# Strain along [0001] under uniaxial stress and the uniaxial stress of MgSn3 (P6_3/mmc)

This entry tracks a search over strain along [0001] under uniaxial stress for MgSn3 (P6_3/mmc). The target is a uniaxial stress of 0.17 GPa within 0.04 GPa, and each run uses PET-MAD-S 1.6 in UPET. Of all possible settings, only -1, -0.5, +0.5 and +1 % can be used in a run.

Starting point +1 % yields 0.37 GPa. Current result is too high, and more stretching needs more tensile stress. That points to -0.5 %, which comes out at -0.26 GPa. Fitting a straight line to the last pair of runs points to about +0.52 %. At +0.5 %, the nearest setting on offer, the result is 0.15 GPa. Close enough to 0.17 GPa. Done after three runs.